**Tuning the minimum direct gap of SiGeO4 (Cmmm) by changing the biaxial strain in the (001) plane**

Here we want to know what biaxial strain in the (001) plane brings the minimum direct gap of SiGeO4 (Cmmm) to 2.842 eV, within a tolerance of 0.030 eV. Each step is a calculation with PBEsol using VASP. For this question, the allowed settings are -1.5, 0, +1.5 and +3 %. A run at any other setting is not possible.

Starting at 0 %, the result is 3.040 eV.
Too high so far. One run is not enough to tell the direction, so the next calculation is at -1.5 %, giving 3.255 eV.
Next, we draw a straight line through the last two points. It meets the target near +1.4 %, so we run at +1.5 %, the closest setting, and get 2.854 eV.
That is within the tolerance of the target, so the search is finished.